Adjusting pressure to reach a chosen volume per atom in BeAl (WC type)

Question: at which pressure does the volume per atom of BeAl (WC type) reach 12.641 Å³, within 0.040 Å³? Calculations with r2SCAN in VASP are used to find out. The available settings are 0, 2, 4, 6 and 8 GPa, and no others can be run.

At 2 GPa the result is 12.370 Å³.

So far the value is too low. Known from physics: pressure lowers the volume per atom. Next run uses 0 GPa and gives 12.614 Å³.

Close enough to 12.641 Å³. Stopped after two runs.